**Which of the crystals that contain lithium meets a target band gap**

Which of 11 crystals that contain lithium has a band gap of 4.431 eV, within 0.200 eV? The band gap is calculated with r2SCAN in the unnamed plane-wave code, one candidate at a time. Here is the mean nearest-neighbour distance for each candidate, taken from earlier calculations.

| candidate | mean nearest-neighbour distance (Å) |
|---|---|
| Li2TiAl (Heusler) | 2.6725 |
| Li3VTe4 (P-43m) | 2.6047 |
| Li7Sn2 (Cmmm) | 2.7348 |
| LiTaO3 (P4/mbm) | 2.0511 |
| Li2SeC2SN2 (P1) | 1.4951 |
| LiWBiO6 (Imma) | 2.0043 |
| Li13Ge5 (P-3m1) | 2.5875 |
| Li2TaNbO6 (C2) | 1.9754 |
| LiZnPt2 (P4/mmm) | 2.5751 |
| Li2ClF (P4/mmm) | 2.3002 |
| Li2MgZrO4 (I-4m2) | 2.0953 |

Among crystals that contain lithium, a larger mean nearest-neighbour distance has mostly gone with a smaller band gap in earlier results. That is used here to pick candidates. The first candidate is LiZnPt2, with a band gap of 0.000 eV. The result is below the target. Moving to a smaller mean nearest-neighbour distance, we try Li2TaNbO6 (1.9754 Å), which gives 4.250 eV. This is the crystal we were looking for, found after two runs.